## Tuning the density of K2S (antifluorite) through the pressure

Aim: find the pressure at which K2S (antifluorite) has a density of 2.35 g/cm³, within 0.02 g/cm³, using PBEsol in Quantum ESPRESSO 7.5. Runs are possible only at 0, 2, 4, 6 and 8 GPa.

Starting at 0 GPa gives 1.87 g/cm³. Because pressure raises the density, a value that is too low points to 4 GPa as the next setting. It gives 2.16 g/cm³. The linear estimate from the last two runs is about 6.6 GPa, so the next run is at 6 GPa, the nearest setting: 2.27 g/cm³. Drawing a straight line through the last two results puts the target near 7.5 GPa. The closest available setting is 8 GPa, which gives 2.36 g/cm³. That is close enough to the target of 2.35 g/cm³, and the search stops after four runs.

For reference, here are all runs described above, in the order they were made:

```
pressure (GPa)  density (g/cm³)
0                          1.87
4                          2.16
6                          2.27
8                          2.36
```